## A target minimum direct gap among sheets that contain bromine

Which of 8 sheets that contain bromine has a minimum direct gap of 3.73 eV, within 0.10 eV? I calculate the minimum direct gap with r2SCAN+D3(BJ) in the unnamed code, one candidate at a time.

I start from the mean nearest-neighbour distance of each candidate, known from earlier calculations:

| candidate | form | mean nearest-neighbour distance (Å) |
|---|---|---|
| Nb2SeS3Br4 | 2 layers | 2.426 |
| NbBr2O | single layer | 2.224 |
| CdBr2 | parallel, Br over a deeper Br | 2.785 |
| BiBrO | single layer | 2.608 |
| AuBr | 3 layers | 2.475 |
| TiPBr | 3 layers | 2.492 |
| Ti4BrN4Cl3 | single layer | 2.156 |
| IrBr3 | single layer | 2.494 |

Earlier results for sheets that contain bromine show that those with a larger mean nearest-neighbour distance mostly have a larger minimum direct gap. I use this to guide my choice. I start with AuBr, whose minimum direct gap comes out as 1.98 eV. Since the value is too low, I choose a crystal with a larger mean nearest-neighbour distance, namely CdBr2 at 2.785 Å. Its result is 3.75 eV. This is the crystal I was looking for, so the search ends here.